Sought: a crystal among 11 crystals that contain cadmium with an elastic constant C13 of 75.14 GPa, to within 2.00 GPa. Calculations use MACE-MPA-0 in MACE, one candidate after another.

Each candidate's formation energy is known from earlier calculations and appears in the following table.

| candidate | structure | formation energy (eV/atom) |
|---|---|---|
| CdS | wurtzite | −0.6504 |
| CdGeN2 | R-3m | 0.6754 |
| Mg2Cd2SO3 | P4/mmm | −1.4946 |
| Zn4Cd3HgSe8 | R3m | −0.6019 |
| ZnCdCu2O4 | P4/mmm | −0.8152 |
| CaCd2SbP | P3m1 | −0.4923 |
| HfCdB2O6 | R-3 | −2.6920 |
| Mg3Cd3SeS5 | P3m1 | −0.9985 |
| ScCdSbS | R3m | −0.5781 |
| Cd7Sb | P4/mmm | 0.0395 |
| CdCuC2O6 | R-3 | −1.3300 |

The choice rests on earlier results for crystals that contain cadmium, in which a higher formation energy mostly comes with a lower elastic constant C13.

ScCdSbS comes first. Its elastic constant C13 is 27.79 GPa. The value falls short, so the next candidate has a lower formation energy: Mg2Cd2SO3 (−1.4946 eV/atom), giving 75.05 GPa. This crystal meets the target within the tolerance, which ends the search.